Search for a prescribed minimum direct gap among crystals of four elements

The target is a minimum direct gap of 0.657 eV within 0.100 eV. Candidates are 12 crystals of four elements, calculated successively with PBEsol in VASP 6.6.1. Each candidate's mean nearest-neighbour distance, taken from earlier calculations, is listed in the table.

```
candidate           mean nearest-neighbour distance (Å)
NaLaGe2O6 (I-42m)                                2.0104
Zn3CdHgTe5 (Cm)                                  2.6652
RbHf2InO6 (P4/mmm)                               2.1477
SrCa2PN (P4/mmm)                                 2.5719
Ti4GeSnO12 (C2)                                  1.7961
BaZrAl2O6 (P2_1/c)                               1.8703
Sr2CaMoO6 (I4/m)                                 2.0794
Cu2WSnO6 (R-3)                                   1.9610
VInCd2O6 (C2/m)                                  1.9647
GaPbBO4 (Pnma)                                   1.6662
SiGeSnS6 (P2)                                    2.1976
Mg6TeSe3S2 (Pm)                                  2.5148
```

Earlier results show that crystals of four elements with a larger mean nearest-neighbour distance mostly have a smaller minimum direct gap. The selection follows this trend.

The first candidate, Sr2CaMoO6, gives 2.407 eV.

Since the value lies above the target, we turn to Mg6TeSe3S2, whose mean nearest-neighbour distance is larger at 2.5148 Å. It gives 1.702 eV.

Too high. A larger mean nearest-neighbour distance is needed, so Zn3CdHgTe5 (mean nearest-neighbour distance 2.6652 Å) is calculated, giving 0.557 eV.

With this result, the crystal matching 0.657 eV is found.